# Choice of the biaxial strain in the (0001) plane for a prescribed mean nearest-neighbour distance of Zn2SeS (P3m1)

The target is a mean nearest-neighbour distance of 2.371 Å ± 0.002 Å for Zn2SeS (P3m1). The biaxial strain in the (0001) plane is varied and each setting is evaluated with SevenNet-0 in SevenNet. Calculations are available only at the following settings: -3.6, -2.4, -1.2 and 0 %.

An initial run at −3.6 % gives 2.365 Å.

The result so far is too low. Given that stretching a crystal usually moves its atoms apart, −2.4 % is chosen next and yields 2.375 Å.

No setting meets the tolerance. The target of 2.371 Å lies between the results for −3.6 % and −2.4 %, which are neighbouring settings, but neither result is close enough. The closest is −2.4 %, at 2.375 Å. Linear interpolation between the two places the target at about −2.9 %.